Target: a band gap of 1.3 eV, within 0.1 eV. Candidates: 10 crystals of space group Immm. Each is calculated in turn with HSE06, using the unnamed code. The crystal structures were relaxed beforehand with PBE. For all candidates, the mean atomic mass is already available:

| candidate | mean atomic mass (u) |
|---|---|
| Mg3Zn2O5 | 28.37 |
| Zr2GeO6 | 39.01 |
| Sc2GaN3 | 33.61 |
| Sc2AlN3 | 26.49 |
| HfTi3O8 | 37.51 |
| Sc2InN3 | 41.13 |
| Pb3Se2S | 135.27 |
| Lu2YN3 | 80.14 |
| Mg2ZnO3 | 27.00 |
| Rb2NiTe2 | 96.97 |

In earlier results for crystals of space group Immm, mean atomic masses and band gaps mostly move in opposite directions. A higher mean atomic mass thus suggests a smaller band gap.

HfTi3O8 is calculated first and gives 3.5 eV.

The value exceeds the target, so the choice moves to a higher mean atomic mass. Rb2NiTe2 (96.97 u) gives 1.4 eV.

The search is over: this is the crystal sought. Total: two runs.